Here I determine, with r2SCAN calculations in VASP 6.6.1, the biaxial strain in the (100) plane at which YScIn2N4 (Cm) has a density of 6.548 g/cm³ within 0.020 g/cm³. I can give results for -2, -1, 0, +1 and +2 % only, since these are the settings at which runs are possible.

The run at -1 % comes first and gives 6.858 g/cm³.

The value so far is too high. Since stretching a crystal usually lowers its density, I moved to +1 %, which gave 6.658 g/cm³.

Drawing a straight line through the last two results, I expect the target at about +2.1 %. At +2 %, the nearest setting, I get 6.562 g/cm³.

This falls within the tolerance, so I ended the search.